The task is to find, among 11 crystals of three elements, one whose band gap is 1.9 eV to within 0.1 eV. Each candidate is calculated separately with mBJ in VASP. These calculations use structures that had already been relaxed with PBEsol.

The mean atomic mass of every candidate is already known and is listed below.

| candidate | mean atomic mass (u) |
|---|---|
| GeSn3O8 (I-42m) | 46.40 |
| AlGa2P3 (Imm2) | 43.23 |
| WPbO4 (I4_1/a) | 75.84 |
| BeCd2Se3 (I-4m2) | 78.46 |
| MgZnSe2 (P3m1) | 61.91 |
| ZnCd4Te5 (Cm) | 115.30 |
| Rb2PtI6 (Fm-3m) | 125.27 |
| MgTiO3 (R-3c) | 24.03 |
| GaAlN2 (Pmn2_1) | 31.18 |
| GaIn3O6 (R32) | 51.02 |
| Ga4InN5 (R-3m) | 46.37 |

In crystals of three elements, as earlier results show, the band gap is mostly smaller where the mean atomic mass is higher. This points to which candidate to take.

1. The first candidate is MgZnSe2, with a band gap of 3.1 eV.
2. To bring the value down, we pick a crystal whose mean atomic mass is higher: ZnCd4Te5, at 115.30 u. The result is 1.9 eV.

This is the crystal we were looking for, so the search ends here.